# Search among crystals that contain ruthenium for a target formation energy

Among 10 crystals that contain ruthenium, one with a formation energy of −0.307 eV/atom, within 0.030 eV/atom, was sought. Candidates were calculated one after another with revPBE in the unnamed plane-wave code.

The mean nearest-neighbour distance of each candidate was known from earlier calculations and is listed below.

<table>
<tr><th>candidate</th><th>structure</th><th>mean nearest-neighbour distance (Å)</th></tr>
<tr><td>RuSi2</td><td>fluorite</td><td>2.47</td></tr>
<tr><td>NbRuMo</td><td>P3m1</td><td>2.73</td></tr>
<tr><td>KLaRuO4</td><td>I4mm</td><td>2.13</td></tr>
<tr><td>Sc2Ni3Ru3C2</td><td>P-4m2</td><td>2.15</td></tr>
<tr><td>Sc2Co3Ru3C2</td><td>P-4m2</td><td>2.13</td></tr>
<tr><td>Sc2Fe3Ru3C2</td><td>P-4m2</td><td>2.14</td></tr>
<tr><td>Lu2Ru3Si5</td><td>Ibam</td><td>2.51</td></tr>
<tr><td>Sc2Cu3Ru3C2</td><td>P-4m2</td><td>2.17</td></tr>
<tr><td>Sc2Pd3Ru3C2</td><td>P-4m2</td><td>2.24</td></tr>
<tr><td>AlRuO3</td><td>cubic perovskite</td><td>2.02</td></tr>
</table>

The choice of candidates followed a trend seen in earlier results for crystals that contain ruthenium: where the mean nearest-neighbour distance was larger, the formation energy was mostly higher as well.

1. Candidate 1, AlRuO3, gave a formation energy of −0.914 eV/atom.
2. Below target, so the search moved to a larger mean nearest-neighbour distance: Sc2Pd3Ru3C2 (2.24 Å) gave −0.269 eV/atom.
3. A straight line through the two latest results set the target near a mean nearest-neighbour distance of 2.23 Å, so Sc2Cu3Ru3C2, at 2.17 Å, was calculated next. It gave −0.085 eV/atom.
4. For Sc2Cu3Ru3C2, the value went the wrong way despite the rule of thumb. The mean nearest-neighbour distance alone did not decide the outcome, and the search went on. Since the value exceeded the target, KLaRuO4 was chosen for its smaller mean nearest-neighbour distance of 2.13 Å. Its result was −1.765 eV/atom.
5. Too low. A larger mean nearest-neighbour distance was sought, and Sc2Ni3Ru3C2, at 2.15 Å, gave −0.299 eV/atom.

This was the crystal sought, and the search for −0.307 eV/atom ended after five runs.